The question is which of 10 crystals of four elements has a band gap within 0.10 eV of 4.65 eV. Calculations with TASK in GPAW are made for one candidate after another. The crystal structures had been relaxed with PBEsol before these calculations.

The candidates and their known mean atomic masses are listed below.

\begin{tabular}{lrr}
\hline
candidate & structure & mean atomic mass (u) \\
\hline
KLiCdTe2 & I-4m2 & 83 \\
ZrHfSn2O6 & R3m & 60 \\
Y2CoAgBi2 & R3m & 127 \\
Mg2SiGeN4 & I-4 & 26 \\
Ba3ZrTi2O9 & P-3m1 & 50 \\
Y4TeSeO4 & Cmmm & 63 \\
ZrHfTi2O8 & C222 & 41 \\
Mg2ZnHgS4 & Cm & 55 \\
Ga2AgAuS4 & P222\_1 & 72 \\
HfSi2SnO8 & I-4m2 & 40 \\
\hline
\end{tabular}

For crystals of four elements, earlier results link mean atomic mass and band gap. Those with a higher mean atomic mass mostly have a smaller band gap. This relation guides the choice.

1. The search starts with Mg2ZnHgS4, which gives 2.86 eV.
2. A result that is too low calls for a lower mean atomic mass. The candidate Mg2SiGeN4 has 26 u. It yields 4.93 eV.
3. Line through the last two results: mean atomic mass ≈ 30 u. Nearest candidate left is HfSi2SnO8 at 40 u. It gives 4.60 eV.

The result meets the target of 4.65 eV within the tolerance. This crystal is the one sought, and the search ends after three runs.